# The share of Zn replaced by Mg at which ZnO (rock salt) reaches a target maximum zone-centre vibration frequency

To find the share of Zn replaced by Mg for which the maximum zone-centre vibration frequency of ZnO (rock salt) is 443.5 cm⁻¹ (within 6.0 cm⁻¹), I ran a series of SevenNet-0 calculations in SevenNet. Only 0, 25, 50, 75 and 100 % can be used as settings.

At 50 %, the first calculation yields 458.3 cm⁻¹. Because the result is too high and a single point gives no direction, the next run was at 75 %. It yields 467.5 cm⁻¹. A linear estimate from the last two points gives about 10 %, so I chose the nearest available setting, 0 %. This yields 405.0 cm⁻¹. Because the results at 0 % and 50 % lie on either side of the target, I tried 25 % next. This gives 428.8 cm⁻¹. The neighbouring settings 25 % and 50 % give results on either side of the target of 443.5 cm⁻¹, and no setting between them is available. Neither result lies within the tolerance. The closest is 25 %, with 428.8 cm⁻¹, and a straight line through both results meets the target near 37 %.